We seek, among 11 elemental crystals, one with a minimum optical phonon frequency of 155.7 cm⁻¹ (tolerance 5.0 cm⁻¹). Candidates are calculated one by one with PBE in SIESTA 5.4.2. Earlier calculations give the mean nearest-neighbour distance of each candidate, listed below.

<table>
<tr><th>candidate</th><th>mean nearest-neighbour distance (Å)</th></tr>
<tr><td>Te (P3_121)</td><td>2.9473</td></tr>
<tr><td>Lu (hcp)</td><td>3.3964</td></tr>
<tr><td>Sc (hcp)</td><td>3.2128</td></tr>
<tr><td>Os (hcp)</td><td>2.6986</td></tr>
<tr><td>Ag (hcp)</td><td>2.9472</td></tr>
<tr><td>Pd (hcp)</td><td>2.7742</td></tr>
<tr><td>Si (P6_3/mmc)</td><td>2.3734</td></tr>
<tr><td>Sb (R-3m)</td><td>2.9640</td></tr>
<tr><td>Rh (hcp)</td><td>2.7056</td></tr>
<tr><td>La (P6_3/mmc)</td><td>3.7416</td></tr>
<tr><td>Pb (hcp)</td><td>3.5431</td></tr>
</table>

Earlier results for elemental crystals show that those with a larger mean nearest-neighbour distance mostly have a lower minimum optical phonon frequency. This guides the choice. Starting with La, the calculated minimum optical phonon frequency is 32.3 cm⁻¹. Below target, so the next candidate has a smaller mean nearest-neighbour distance. This is Rh, at 2.7056 Å, giving 148.3 cm⁻¹. A straight line through the last two results puts the target at a mean nearest-neighbour distance of about 2.6395 Å. Of those left, Os is nearest (2.6986 Å) and gives 158.4 cm⁻¹. That matches the target within the tolerance, and the search is complete after three runs.